Identifying a crystal with a specified band gap among crystals that contain phosphorus

Calculations with r2SCAN in GPAW 26.7.0 were used to find which of 11 crystals that contain phosphorus has a band gap of 0.6 eV, within 0.1 eV. We calculated one candidate at a time. Before these calculations, the structures were relaxed with PBE, which is a different method. Each candidate is listed below with its known mean atomic mass.

```
candidate	structure	mean atomic mass (u)
AlBPN	P3m1	20.7
AlGaSbP	Pmm2	62.4
LaNi2P2	I4/mmm	63.6
Ni2PI	P-6m2	68.8
TaPO4	Cmmm	46.0
Ga3SbAsP	P3m1	72.8
K3P	P6_3/mmc	37.1
NbP	NiAs type	61.9
Li4CdP2	R-3m	28.9
Ba2NaLiP2	P-62m	61.1
Al3BP4	P-43m	27.0
```

The search is guided by a trend seen in earlier results for crystals that contain phosphorus. In these, a higher mean atomic mass is mostly accompanied by a smaller band gap. AlBPN was calculated first and gave a band gap of 1.6 eV. The value was too high. The next candidate, TaPO4, has a higher mean atomic mass of 46.0 u, and it gave 0.0 eV. From the last two results, a linear estimate puts the target at a mean atomic mass of roughly 36.5 u. Among those left, K3P is nearest with 37.1 u. It yielded 0.6 eV. It is therefore the crystal that was looked for. The search required three runs.